Which of 11 crystals of two elements gives a band gap of 1.24 eV? We accept results within 0.20 eV. Calculations use G0W0@PBEsol in VASP 6.6.1, one candidate at a time. Before these calculations, all structures had been relaxed with r2SCAN.

Each candidate comes with a known mean atomic mass, shown here.

```
candidate     structure  mean atomic mass (u)
GaPt          CsCl type                   132
MgSe           wurtzite                    52
AlRu          CsCl type                    64
CuP2             P2_1/c                    42
GaPd          CsCl type                    88
Ca2Pb      antifluorite                    96
Al3Pd2            P-3m1                    59
GaN            wurtzite                    42
MgF2           P4_2/mnm                    21
PtRu          CsCl type                   148
Mg2Si      antifluorite                    26
```

Among crystals of two elements, a higher mean atomic mass mostly goes with a smaller band gap. This comes from earlier results. It helps us pick the next candidate.

For GaPt, the first candidate, we get 0.00 eV. Since the value is too low, we look for a lower mean atomic mass. Ca2Pb has 96 u. It gives 1.16 eV. This crystal meets the target of 1.24 eV within the tolerance. We stop here, after two runs.